Finding the uniaxial strain along z that gives Li2S (antifluorite) the wanted minimum direct gap

We're searching for the uniaxial strain along z that gives Li2S (antifluorite) a minimum direct gap of 4.34 eV, plus or minus 0.01 eV, by running PBE in the unnamed code at several settings. The set of possible runs is limited to -3, -1.5, -1, 0, +0.5, +1 and +1.5 %.

Starting at 0 %, the result is 4.25 eV.
That's under the target, and a single run doesn't show the direction. So we try -3 %, and that gives 4.34 eV.
This is close enough to the target of 4.34 eV, and we can stop.